Which of 15 crystals of space group I-4 has a Debye temperature of 140.3 K, within 20.0 K? We calculate the Debye temperature with MACE-MPA-0 in MACE 0.3.16, one candidate at a time. The table below lists the mean nearest-neighbour distance of each candidate, taken from earlier calculations.

```json
[
  {"candidate": "AlGa4N5", "mean nearest-neighbour distance (Å)": 1.934},
  {"candidate": "Cu4SiGeO8", "mean nearest-neighbour distance (Å)": 1.782},
  {"candidate": "AlInAg2Te4", "mean nearest-neighbour distance (Å)": 2.727},
  {"candidate": "AgSnBO4", "mean nearest-neighbour distance (Å)": 1.688},
  {"candidate": "Cd4SiGeO8", "mean nearest-neighbour distance (Å)": 1.865},
  {"candidate": "Zn4SiGeO8", "mean nearest-neighbour distance (Å)": 1.794},
  {"candidate": "Al4SbAs2P", "mean nearest-neighbour distance (Å)": 2.448},
  {"candidate": "AlGa4As5", "mean nearest-neighbour distance (Å)": 2.479},
  {"candidate": "CdCuAgSiS4", "mean nearest-neighbour distance (Å)": 2.285},
  {"candidate": "AlGa4Sb5", "mean nearest-neighbour distance (Å)": 2.682},
  {"candidate": "ScTaSi2O8", "mean nearest-neighbour distance (Å)": 1.739},
  {"candidate": "Sc2CuAgS4", "mean nearest-neighbour distance (Å)": 2.410},
  {"candidate": "NaGa2AgTe4", "mean nearest-neighbour distance (Å)": 2.736},
  {"candidate": "AlGa4P5", "mean nearest-neighbour distance (Å)": 2.383},
  {"candidate": "Ga2CdO4", "mean nearest-neighbour distance (Å)": 1.919}
]
```

For crystals of space group I-4, earlier results suggest that a larger mean nearest-neighbour distance usually goes with a lower Debye temperature. This helps us decide which candidate to try. Our first calculation is for AlGa4N5, with a result of 624.9 K. The result is above the target. Following the rule of thumb, we move to a larger mean nearest-neighbour distance and choose AlInAg2Te4 (2.727 Å), which gives 160.0 K. This is within the tolerance of the target, so this crystal is the one we were looking for.